The question addressed here is which strain along [100] under uniaxial stress gives GaInTeSe (Ima2) a mean nearest-neighbour distance of 2.684 Å, to within 0.002 Å. Runs are carried out with r2SCAN in the unnamed plane-wave code. Calculations can be run only at the following settings: -1, 0, +1 and +2 %.

The first run, at 0 %, gives 2.694 Å.

It is known that stretching a crystal usually moves its atoms apart. With the present value too high, the search therefore moves to −1 %, which returns 2.683 Å. The result is within tolerance, which concludes the search.